Which of 9 crystals of space group C2/m has an effective electron mass of 0.323 mₑ, within 0.009 mₑ? The effective electron mass is calculated with WC in FLEUR MaX-R8.1, one candidate at a time. Structural relaxation preceded these calculations and used PBEsol. The following table lists the band gap for every candidate, taken from earlier calculations.

| candidate | band gap (eV) |
|---|---|
| YAl2InN4 | 1.91 |
| Sc6GaInN8 | 0.59 |
| YSc2InN4 | 0.88 |
| AlInO3 | 2.47 |
| Sr2BiSbO6 | 2.02 |
| K2MgHfO4 | 3.72 |
| GaAlN2 | 1.86 |
| Sc6AlInN8 | 0.53 |
| RbK5I6 | 3.90 |

Earlier results for crystals of space group C2/m show that those with a larger band gap mostly have a larger effective electron mass. This guides the choice among the candidates.

The calculation for Sc6GaInN8 comes first and yields 0.280 mₑ. Too low, so the search moves to a larger band gap. The choice is GaAlN2, with 1.86 eV, which gives 0.318 mₑ. This crystal meets the target of 0.323 mₑ within the tolerance and is the one that was looked for.